Calculations with LDA, performed in PySCF 2.15.1, are used to find the share of Ag replaced by Pd at which Ag (fcc) has a density of states near the Fermi level of 0.622 states/eV per atom, allowing a deviation of 0.070 states/eV per atom. Before these calculations, the structures had been relaxed with PBEsol. Calculations are available only at the settings 0, 25, 50, 75 and 100 %.

A first calculation at 25 % gives a value of 0.296 states/eV per atom. The value is below the target, and one result alone does not indicate the direction to go. A second run at 0 % gives 0.290 states/eV per atom.

The last step went in the wrong direction, so the next run is made on the other side, at 50 %. It gives 0.631 states/eV per atom. Since this value is within the tolerance of the target value, no further runs are needed.